The task was to determine at which biaxial strain in the (001) plane TiNiSi2 (P4/mmm) has a strain normal to the plane of -2.1 % to within 0.2 %. I answered it with PET-OMat-S runs in UPET 0.3.1. Calculations can be carried out at -2, -1, +1 and +2 % and at no other setting.

At +1 %, the first result was -1.1 %. The value so far is too high. Since a crystal that is stretched in a plane usually gets thinner across it, I moved to +2 %, which gave -2.1 %. The result lies within the tolerance of the target, so no further runs are needed.